The task is to find, among 15 crystals that contain indium, one whose mean nearest-neighbour distance equals 2.20 Å within 0.04 Å. Each candidate is calculated in turn with the unnamed plane-wave code at the PBE level.

The following table gives the mean atomic mass, already known, for every candidate.

| candidate | mean atomic mass (u) |
|---|---|
| InN (wurtzite) | 64 |
| ScInGe2O7 (C2) | 38 |
| GaIn5P6 (P31m) | 69 |
| In2Au6PdBi (P3m1) | 173 |
| La4InSi4Sn (P4/m) | 90 |
| YGaIn2As4 (Pmm2) | 86 |
| VInO3 (R32) | 43 |
| AlInSbAs (R3m) | 85 |
| InCu3O2 (Pmma) | 56 |
| InFe2Co4Sb (R-3m) | 73 |
| Ga4InP5 (R3m) | 55 |
| GaInAsN (I2_12_12_1) | 68 |
| InBSb2 (R3m) | 92 |
| GaIn5As3P3 (P31m) | 80 |
| LiInO2 (P6_3/mmc) | 38 |

In earlier results for crystals that contain indium, the mean atomic mass and the mean nearest-neighbour distance mostly rise together: a higher mean atomic mass is accompanied by a larger mean nearest-neighbour distance. The choice of candidates follows this trend. For InCu3O2, the first candidate, a mean nearest-neighbour distance of 1.96 Å is calculated. The value falls short of the target. Next, AlInSbAs is chosen for its higher mean atomic mass (85 u), and 2.64 Å is obtained. Too high a value calls for a lower mean atomic mass, and GaInAsN, with 68 u, is calculated next, yielding 2.21 Å. GaInAsN meets the target with 2.21 Å, after three runs.